At which biaxial strain in the (0001) plane does the volume per atom of GaInAsP (P3m1) reach 23.7 Å³, within 0.1 Å³? I answered this with PBEsol calculations in VASP 6.6.1. The only settings available for runs are -2.4, -1.6, -0.8 and 0 %.

First run: 0 %, result 24.0 Å³. The result so far is too high. Since stretching a crystal usually gives it more volume, I moved to -0.8 %, which gives 23.7 Å³. That is within the tolerance, so the search ends here.